Finding the biaxial strain in the (001) plane that gives V3Sn (Pm-3n) the wanted volume per atom

This entry searches for the biaxial strain in the (001) plane at which the volume per atom of V3Sn (Pm-3n) is 15.32 Å³, allowing 0.01 Å³. PET-OMat-S calculations in UPET supply the values. Runs are possible only at the following settings: 0, +0.5, +1 and +1.5 %.

First run: at 0 %, the value is 15.28 Å³.
So far the result is too low. It is known that stretching a crystal usually gives it more volume. That points to +1 % as the next setting, and it gives 15.38 Å³.
A linear estimate from the last two points puts the target near +0.40 %. I run at +0.5 %, the closest setting, and get 15.33 Å³.
This lies within the tolerance of the target, so the search ends here.